Using r2SCAN in VASP 6.6.1, we calculate the density of 15 crystals of space group I4/mcm one at a time until we find one that reaches 7.36 g/cm³ within 0.40 g/cm³. We already know the mean atomic mass of all the candidates, and it is given in the following table.

| candidate | mean atomic mass (u) |
|---|---|
| Co2B | 42.9 |
| GaInS2 | 62.2 |
| KAlTe2 | 80.3 |
| RuPbO3 | 71.3 |
| Cs3MnBr5 | 94.8 |
| Ta2B | 124.2 |
| SrPbO3 | 68.6 |
| RbN3 | 31.9 |
| Tl3SeO4F | 86.1 |
| Hf2Ga | 142.2 |
| Na3SeO4F | 25.7 |
| GaSe | 74.3 |
| Cs3CdBr5 | 101.2 |
| InSe | 96.9 |
| AlSe | 53.0 |

Within crystals of space group I4/mcm, earlier results show that a higher density is mostly found together with a higher mean atomic mass, and we let this guide the choice.

1. Our first choice is GaInS2, for which we obtain 4.51 g/cm³.
2. Since the value is too low, the search turns to a higher mean atomic mass, choosing Tl3SeO4F (86.1 u). It gives 7.64 g/cm³.

The search ends with Tl3SeO4F, whose value of 7.64 g/cm³ meets the target after two runs.